At which share of Ag replaced by Au does the formation energy of InAg (Pm) come to -0.1774 eV/atom, within 0.0020 eV/atom? The following runs with r2SCAN in VASP settle this. Only the settings 0, 60, 80 and 100 % can be used for runs.

The search begins with a run at 0 %, which gives -0.0060 eV/atom.

With the first result too high and the first setting already at the edge of the range, there is only one direction left to search. Running 80 % next gives -0.1712 eV/atom.

We moved in the right direction but are not there yet. Going further, to 100 %, gives -0.1763 eV/atom.

That is close enough to -0.1774 eV/atom to fall within the tolerance, and the search stops after three runs.